# Share of Ni replaced by Co as a means to set the net spin moment per atom of NiH (rock salt)

Using VASP with PBEsol, we search for the share of Ni replaced by Co that brings the net spin moment per atom of NiH (rock salt) to 0.13 μB within 0.02 μB. The accessible settings are restricted to 25, 50, 75 and 100 %.

At 75 %, the result is 0.43 μB. This is too high, and one run does not show the direction, so a second run follows at 50 %. It gives 0.30 μB. A linear estimate from the last two runs points to about 17 %. We run the nearest setting, 25 %, and obtain 0.12 μB. This meets the target of 0.13 μB within tolerance, ending the search after three runs.